# Selecting a crystal by effective electron mass from a set of crystals of three elements

The task is to pick from 12 crystals of three elements the one whose effective electron mass comes within 0.1 mₑ of 0.9 mₑ. Calculations with PW91 in VASP are run for one candidate at a time. We start from structures that had already been relaxed with PBEsol.

From earlier calculations we have the minimum direct gap for each candidate. These values are shown below.

| candidate | structure | minimum direct gap (eV) |
|---|---|---|
| Mg2Hg3Te5 | Imm2 | 0.418 |
| Si2CO6 | C222 | 6.186 |
| LiGaS2 | P-3m1 | 2.071 |
| Na2Li3F5 | I4/mmm | 7.085 |
| CaPbF4 | R-3m | 4.942 |
| Mg3Zn5O8 | P3m1 | 1.384 |
| CaSeO4 | P6_222 | 3.916 |
| CaTeO4 | P6_222 | 2.431 |
| VGaC2 | P6_3mc | 1.024 |
| Zn4SiS6 | Cc | 1.711 |
| Al3SbAs2 | P3m1 | 0.753 |
| Al2CS | R3m | 1.784 |

Earlier results for crystals of three elements show that those with a larger minimum direct gap mostly have a larger effective electron mass, and we use this to guide the choice among the candidates. Beginning with Si2CO6, we find 0.6 mₑ. That falls short, so we pick a candidate with a larger minimum direct gap, namely Na2Li3F5 (7.085 eV), which yields 0.8 mₑ. This crystal is therefore the one we were looking for.